The question is which biaxial strain in the (100) plane gives ZrWO5 (Pm) a density of 6.46 g/cm³, with a tolerance of 0.02 g/cm³. Runs with PET-MAD-S 1.6 in UPET 0.3.1 settle it. We can run the calculation only at -4.5, -3, -1.5 and 0 %.

A first calculation at 0 % returns 6.21 g/cm³. So far the value is too low. Given that stretching a crystal usually lowers its density, the search turns to -3 %, where the calculation yields 6.46 g/cm³. This lies within the tolerance, and the search ends after two runs.